# Finding the pressure that gives NbAlRu2 (Heusler) a prescribed elastic constant C11

The elastic constant C11 of NbAlRu2 (Heusler) is to be brought to 484.8 GPa, with a tolerance of 3.0 GPa, by varying the pressure. All values are obtained from PBEsol calculations in VASP. Calculations can be carried out at the following settings only: 0, 3, 6, 9 and 12 GPa.

At 0 GPa, the calculation yields 431.7 GPa.

A result that is too low was obtained at the extreme setting used first. Hence only the settings on the remaining side need be considered. With 3 GPa, the value 449.4 GPa is found.

A straight line through the last two runs reaches the target at about 9.0 GPa. The nearest available setting is 9 GPa, which gives 484.4 GPa.

Since this lies within the tolerance, no further run is needed.